The aim is to find the biaxial strain in the (010) plane at which the volume per atom of Al12SbAs9P2 (Pm) equals 23.578 Å³ to within 0.030 Å³. Calculations were performed with CHGNet 0.3.0 in the chgnet package. Calculations are available only at -1.2, 0, +1.2 and +2.4 %.

Starting at 0 %, the calculation gives 23.376 Å³. Because stretching a crystal usually gives it more volume and the present value is too low, setting +1.2 % was taken next. It gave 23.560 Å³. The deviation from the target of 23.578 Å³ is within the tolerance, and the search ends after two runs.